For RuSe2 (Pa-3) we ask which pressure gives an elastic constant C12 of 78.7 GPa within 1.0 GPa. The answer comes from a series of PBEsol calculations carried out in VASP. Our choice is restricted to 0, 1.5, 3, 4.5 and 6 GPa, because these are the only settings at which a run can be done.

The starting run at 6 GPa comes out at 90.1 GPa.

The first run used a setting at one end of the range, and its value came out too high. That leaves only settings on one side, so the next run uses 3 GPa, which gives 79.3 GPa. With this, we are within the tolerance of the target, and no further runs are needed.